### Which thickness of a film with (100) faces gives SiO2 (rutile) the required ionisation energy

We search for the thickness of a film with (100) faces that brings the ionisation energy of SiO2 (rutile) to 8.28 eV within 0.01 eV, using revPBE in GPAW. A prior PBEsol relaxation fixes the structures used here. We can run calculations only at 6.3, 10.5, 14.7 and 18.9 Å.

Starting at 14.7 Å, the result is 8.22 eV. That lies below the target. One run cannot show which way to move, so the next run goes to 6.3 Å and gives 8.43 eV. The target lies between the results at 6.3 Å and 14.7 Å, so the next run uses 10.5 Å, between them. It gives 8.28 eV. That result meets the tolerance, and the search ends after three runs.

The table below lists every run described above, in the order we made them.

| thickness (Å) | ionisation energy (eV) |
|---|---|
| 14.7 | 8.22 |
| 6.3 | 8.43 |
| 10.5 | 8.28 |